The task: find the share of S replaced by I that gives CdS (zinc blende) a lattice parameter a of 5.8733 Å, within 0.0070 Å. We calculate with r2SCAN in the unnamed code. We restrict the search to the settings we can compute, which are 0, 3.7, 6.25 and 12.5 %.

The search starts at 12.5 %, with a result of 6.0117 Å.

The first run used a setting at one end of the range and gave a value that is too high. Only settings on one side remain. The next run therefore uses 3.7 %, which gives 5.9189 Å.

The change helps, but too little. The next run goes further, to 0 %, and yields 5.8779 Å.

This lies within the tolerance of the target, so the search ends.

Read the table from top to bottom to follow the runs as they happened.

```
share replaced (%)   a (Å)
12.5                6.0117
3.7                 5.9189
0                   5.8779
```